Finding the pressure that gives ScAl2InO6 (P-3m1) a target minimum direct gap

We look for the pressure that brings the minimum direct gap of ScAl2InO6 (P-3m1) to 5.135 eV, with a tolerance of 0.020 eV. Each run uses HSE06 in VASP 6.6.1. A separate PBEsol relaxation fixed the crystal structures before this step. Only the settings 0, 3, 6 and 9 GPa are available for runs.

The first run, at 0 GPa, gives 4.801 eV. Since the first run sits at an end of the available range and falls short of the target, the search continues on the one side that is left. The next run uses 3 GPa and gives 4.918 eV.

Drawing a straight line through the last two results puts the target near 8.6 GPa. The run at 9 GPa, the nearest setting, gives 5.133 eV. This lies within the tolerance, so the search stops.